### Exercise: setting the minimum direct gap of ScAl2Ga3N6 (P3m1) by changing the pressure

Here the task is to tune the pressure until the minimum direct gap of ScAl2Ga3N6 (P3m1) is 2.549 eV, within 0.010 eV. The runs are done with PBE in CP2K. You can only run the calculation at the following settings: 0, 2, 4 and 8 GPa.

The calculation at 0 GPa comes out at 2.464 eV. Our first run sat at the end of the range of settings, and its value came out too low. Only settings on one side remain, so we try 4 GPa next, which gives 2.618 eV. Drawing a straight line through the last two results, we expect the target at about 2.2 GPa. We run at the closest available setting, 2 GPa, and get 2.543 eV. This lies within the tolerance of the target, so no further runs are needed.

Here are all of these runs together, in the order we carried them out.

```
pressure (GPa),minimum direct gap (eV)
0,2.464
4,2.618
2,2.543
```